Screening crystals that contain mercury by bulk modulus

Among 9 crystals that contain mercury, I looked for one with a bulk modulus of 78.4 GPa, within 1.0 GPa, calculating the bulk modulus with PET-MAD-S 1.6+D3(BJ) in UPET 0.3.1 for one candidate at a time.

The table below lists the volume per atom of each candidate, as known from earlier calculations.

<table>
<tr><th>candidate</th><th>volume per atom (Å³)</th></tr>
<tr><td>CdHgSeS (P3m1)</td><td>27.0</td></tr>
<tr><td>ZnHgS2 (P-4m2)</td><td>22.3</td></tr>
<tr><td>Cd2Hg2Te3Se (Cm)</td><td>33.2</td></tr>
<tr><td>ZnHgBiI (P3m1)</td><td>34.9</td></tr>
<tr><td>HgTe (wurtzite)</td><td>34.9</td></tr>
<tr><td>MgCdHgTe3 (C222)</td><td>34.1</td></tr>
<tr><td>Hg7Se2S5 (I-4m2)</td><td>26.7</td></tr>
<tr><td>Cd4HgTe3Se2 (R3m)</td><td>32.1</td></tr>
<tr><td>Cu2HgSiS4 (I-42m)</td><td>18.9</td></tr>
</table>

Among crystals that contain mercury, a larger volume per atom has mostly gone together with a lower bulk modulus in earlier results, and this guided the search.

For Cd2Hg2Te3Se, the first candidate, the result was 42.1 GPa.

The result being too low, the next candidate was Cu2HgSiS4, which has a smaller volume per atom (18.9 Å³). It gave 78.7 GPa.

The search can stop here, as this crystal matches the target value, 78.4 GPa.